Setting the in-plane stress of TiTaSi2C4 (P3m1) by varying the biaxial strain in the (11-20) plane

Calculations with PBE in GPAW are used to find the biaxial strain in the (11-20) plane at which the in-plane stress of TiTaSi2C4 (P3m1) equals 6.3 GPa within 0.6 GPa. Runs are restricted to -1.6, -0.8, +0.8 and +1.6 %, and the search is confined to these settings.

The search begins at +0.8 %, with a result of 3.1 GPa.

It is known that more stretching needs more tensile stress. Because the current value is too low, the next run used +1.6 % and obtained 6.1 GPa.

Since the result is within the tolerance, the search ends.